This section finds the share of Sb replaced by P at which the mean nearest-neighbour distance of AlSb (zinc blende) comes to 2.52 Å, within 0.01 Å, using calculations with PBEsol in VASP 6.6.1. Calculations are available only at 0, 25, 50, 75 and 100 %.

Starting at 100 %, the result is 2.37 Å.

The search began at the end of the range of settings, where the result came out too low. This leaves settings on one side only. With 50 % the calculation gives 2.47 Å.

By a linear estimate from the last two runs, the target lies at about 25 %. The closest setting that can be used is 25 %, and it gives 2.52 Å.

The result is within the tolerance, and with that the search is complete after three runs.